One candidate at a time, MACE-MPA-0+D3(BJ) calculations in MACE are used to find which of 10 crystals of space group I4mm reaches an elastic constant C33 of 159 GPa, to within 9 GPa.

Values of volume per atom for the candidates are known from earlier calculations and are given in the following table.

| candidate | volume per atom (Å³) |
|---|---|
| Na2TlAgO2 | 17.4 |
| ScBiSeO2 | 16.4 |
| ZnSn7O8 | 17.7 |
| Ba2Ca2BiAsS | 33.4 |
| Y2Sc4InN7 | 12.5 |
| Ba2Ca2BiPS | 32.6 |
| ScBiSO2 | 15.3 |
| Sr3HfGeO7 | 13.6 |
| YGaPbO4 | 12.9 |
| Na2InAgO2 | 16.7 |

Among crystals of space group I4mm, earlier results indicate that a larger volume per atom mostly goes with a lower elastic constant C33. The choice of candidates was guided by this.

1. For ZnSn7O8, taken first, the elastic constant C33 is found to be 57 GPa.
2. Too low. Next is Y2Sc4InN7, whose volume per atom is smaller (12.5 Å³). Result: 344 GPa.
3. The target corresponds, by a straight line through the two latest results, to a volume per atom of about 15.9 Å³. ScBiSeO2 is closest at 16.4 Å³. It gives 112 GPa.
4. From a straight line through the latest two points, a volume per atom of about 15.6 Å³ is expected. ScBiSO2 (15.3 Å³) is calculated next: 152 GPa.

This result meets the target of 159 GPa, so the crystal sought has been found, after four runs.